Crystals that contain niobium screened by minimum direct gap

Of 8 crystals that contain niobium, one with a minimum direct gap of 4.38 eV, within 0.10 eV, is sought. Each candidate is calculated in turn with LDA in FLEUR MaX-R8.1. Structural relaxation was done separately, with PBE+D3(BJ).

Each candidate, with its mean atomic mass, which is already known:

\begin{tabular}{lr}
\hline
candidate & mean atomic mass (u) \\
\hline
ScNbP2I2 (Pm) & 76 \\
Nb2O5 (C2/m) & 38 \\
Nb2O5 (C2/c) & 38 \\
NbSbC2 (R3m) & 60 \\
NbBiBr8 (C2/m) & 94 \\
ScNbP2Br2 (Pm) & 60 \\
NbF5 (I4/m) & 31 \\
NbBiI8 (C2/m) & 132 \\
\hline
\end{tabular}

Earlier results for crystals that contain niobium show that those with a higher mean atomic mass mostly have a smaller minimum direct gap. This guides the choice among the candidates.

First, NbBiBr8. Result: 0.42 eV. Too low, so a crystal with a lower mean atomic mass is next: NbF5, with mean atomic mass 31 u. It gives 4.44 eV. This meets the target of 4.38 eV, so the search ends with this crystal.